Films that contain zinc: picking a crystal by its electron affinity

We search 14 films that contain zinc for an electron affinity of 4.441 eV within 0.060 eV, computing one candidate at a time with PBE in Quantum ESPRESSO.

Earlier calculations give the band gap for every candidate. We collect these values in the following table.

| candidate | crystal structure | film | band gap (eV) |
|---|---|---|---|
| ZnHg4Se5(11-20) | R3m | 6.5 Å | 0.810 |
| Zn3Se2S(10-10) | P6_3mc | 6.9 Å | 1.879 |
| ZnS(11-20) | P6_3mc | 9.6 Å | 2.470 |
| LiZnN(110) | half-Heusler | 10.4 Å | 0.541 |
| ZnBe3Te2S2(11-20) | R3m | 3.8 Å | 3.156 |
| ZnCd2Te3(100) | I-4m2 | 6.8 Å | 1.476 |
| Zn4TeSeS2(010) | Cm | 6.1 Å | 2.057 |
| Zn2SeS(11-20) | R3m | 4.0 Å | 2.612 |
| MgZnSe2(11-20) | R3m | 8.3 Å | 2.227 |
| Zn4CdTe5(100) | I-4m2 | 6.6 Å | 1.580 |
| Ca2Zn2SeS3(11-20) | P3m1 | 4.2 Å | 2.666 |
| Zn2Cd3Se3S2(010) | Cm | 6.2 Å | 1.685 |
| Zn4CdTe4S(100) | Imm2 | 4.3 Å | 2.289 |
| ZnCdO2(11-20) | P3m1 | 3.4 Å | 1.462 |

We pick candidates with a simple rule that holds for films that contain zinc: a larger band gap usually comes with a smaller electron affinity.

ZnBe3Te2S2(11-20) comes first, with an electron affinity of 2.827 eV. To raise the value, you take ZnHg4Se5(11-20), with a smaller band gap (0.810 eV), and obtain 4.612 eV. To bring the value down, you take ZnCdO2(11-20), with a larger band gap (1.462 eV), and obtain 4.412 eV. That matches the target of 4.441 eV, and the search ends after three runs.